We want the pressure at which ZrNbPb2O6 (P4/mmm) has a density of 9.013 g/cm³, to within 0.070 g/cm³. The runs below use PET-MAD-S 1.6 in UPET. Keep in mind that the calculations are available at 0, 5, 10 and 20 GPa and at no other settings.

The first run, at 10 GPa, gives 8.788 g/cm³.

At this point the result is too low. It is known that pressure raises the density. Following that, the next run uses 20 GPa, and the value there is 9.158 g/cm³. The target of 9.013 g/cm³ is bracketed by 10 GPa and 20 GPa, two neighbouring settings, and no available setting hits it within the tolerance. We report 20 GPa as the closest, at 9.158 g/cm³. Drawing a straight line between the two results gives a crossing at about 16.1 GPa.